Calculations with PBEsol in the unnamed code were performed for one candidate at a time, to identify which of 11 crystals that contain indium has a minimum direct gap of 1.557 eV within 0.040 eV. Earlier calculations give the following values of the volume per atom for the candidates.

```
candidate      structure  volume per atom (Å³)
ScAlIn2N4             Cm                 13.77
InS                 Pnnm                 23.04
YSc2InN4            P2/m                 12.30
Al2GaInS6             Cm                 20.18
Al5InSb6            Pmm2                 30.00
MgIn2O4           spinel                 12.81
Al2In3Sb5           Imm2                 32.27
AlGa2In3N6            Cm                 13.22
Sc2AlInN4             Cm                 10.82
Al2In3As2P3          R3m                 24.32
Y3ScAl4In4N12       P3m1                 11.49
```

The choice of candidates relied on earlier results for crystals that contain indium, in which the minimum direct gap is mostly smaller where the volume per atom is larger.

1. Starting with InS, the minimum direct gap comes out as 1.463 eV.
2. To raise the result, a candidate with a smaller volume per atom was selected: Al2GaInS6, with 20.18 Å³. It gives 1.052 eV.
3. Against the rule of thumb, Al2GaInS6 lies further from the target. Other factors than the volume per atom evidently matter. The search continues. To raise the result, a candidate with a smaller volume per atom was selected: YSc2InN4, with 12.30 Å³. It gives 0.705 eV.
4. Contrary to the expected trend, the result for YSc2InN4 is further from the target. The volume per atom is therefore not all that counts. Further candidates were calculated. To raise the result, a candidate with a smaller volume per atom was selected: Sc2AlInN4, with 10.82 Å³. It gives 1.548 eV.

This crystal is the one sought, and the search ends after four runs.